At which pressure does the lattice parameter c of Al2SbP (P4/mmm) reach 5.26 Å, within 0.01 Å? PET-OMAD-S calculations in UPET are used to find out. Only 0, 1.5, 3 and 6 GPa can be used as settings for the runs.

The first run, at 0 GPa, gives 5.38 Å. The search moves to 1.5 GPa, because the value is too high and pressure usually shortens the lattice parameters. The result there is 5.35 Å. A straight line through the last two runs reaches the target at about 6.0 GPa. The nearest available setting is 6 GPa, which gives 5.26 Å. The tolerance is met, and the search concludes.